The in-plane stress of TiAlCoMo (Pmmm) is to be brought to 8.3 GPa, within 0.9 GPa, by a suitable choice of biaxial strain in the (010) plane. The calculations use WC in GPAW. For this question the available settings are -3, -1.5, +1.5 and +3 %. No other values can be computed.

At -3 %, the first run yields -10.4 GPa. It is known that more stretching needs more tensile stress. As the value obtained so far is too low, the search moves to +1.5 %, and the result there is 4.3 GPa. A linear estimate from the last two results places the target near +2.7 %, so the next run is at +3 %, the closest setting. It gives 7.8 GPa. The result lies within the tolerance, and the search stops here.